Which of the 12 crystals that contain gallium reaches a minimum direct gap of 0.27 eV, within 0.06 eV? To answer this, LDA calculations in FLEUR are run for one candidate at a time. Relaxation of the crystal structures had been done beforehand with rev-vdW-DF2.

The following table gives the mean atomic mass of each candidate, which is already known.

<table>
<tr><th>candidate</th><th>structure</th><th>mean atomic mass (u)</th></tr>
<tr><td>Ga2SeS</td><td>P-6m2</td><td>63</td></tr>
<tr><td>GaInSe2</td><td>P-6m2</td><td>86</td></tr>
<tr><td>GaP</td><td>P-6m2</td><td>50</td></tr>
<tr><td>GaTe</td><td>P-6m2</td><td>99</td></tr>
<tr><td>GaSe</td><td>P6_3/mmc</td><td>74</td></tr>
<tr><td>GaN</td><td>P-6m2</td><td>42</td></tr>
<tr><td>GaInS2</td><td>Cm</td><td>62</td></tr>
<tr><td>GaN</td><td>P6_3/mmc</td><td>42</td></tr>
<tr><td>Ga2Ge2O5</td><td>P-3m1</td><td>41</td></tr>
<tr><td>GaN</td><td>zinc blende</td><td>42</td></tr>
<tr><td>AlGaO3</td><td>R3m</td><td>29</td></tr>
<tr><td>GaInSe2</td><td>Cm</td><td>86</td></tr>
</table>

For crystals that contain gallium, earlier results point to a link: a higher mean atomic mass usually comes with a smaller minimum direct gap. The search uses this as a guide. A first calculation, for GaN (zinc blende), yields a minimum direct gap of 1.65 eV. The value lies above the target, so the search turns to a higher mean atomic mass and takes GaTe, at 99 u. This gives 0.26 eV. With this result, the crystal sought has been found.